The question is at which shear strain between [010] and [100] the mean nearest-neighbour distance of NiWSi (Amm2) reaches 2.4091 Å, within 0.0010 Å. Calculations with PBE in VASP 6.6.1 answer it. Calculations can be performed at 0, +1.5, +3 and +4.5 % and at no other setting.

The first setting is 0 %. It yields 2.4310 Å. Step one took the extreme setting. The value came out too high. This leaves settings on a single side. +3 % is chosen next. The result is 2.4156 Å.

A linear estimate from the last two runs gives about +4.3 %. The closest setting available is +4.5 %. The run there gives 2.4088 Å. This value is within the tolerance around the target of 2.4091 Å. The search is complete after three runs.